Setting the density of Y2Sc5N7 (R-3m) by biaxial strain in the (0001) plane

I ran PET-OMAD-S in UPET to find the biaxial strain in the (0001) plane at which Y2Sc5N7 (R-3m) reaches a density of 5.06 g/cm³. The tolerance was 0.01 g/cm³. The runs are limited to -2.25, -1.5, -0.75 and 0 %.

I started at 0 %. That gives 4.94 g/cm³.

The current value is too low. The relevant fact here is that stretching a crystal usually lowers its density. Following it, the next setting is -0.75 %. That run gives 5.00 g/cm³.

A straight line through the last two runs reaches the target at about -1.50 %. The nearest available setting is -1.5 %, which gives 5.06 g/cm³.

That is close enough to the target of 5.06 g/cm³, and I stopped there.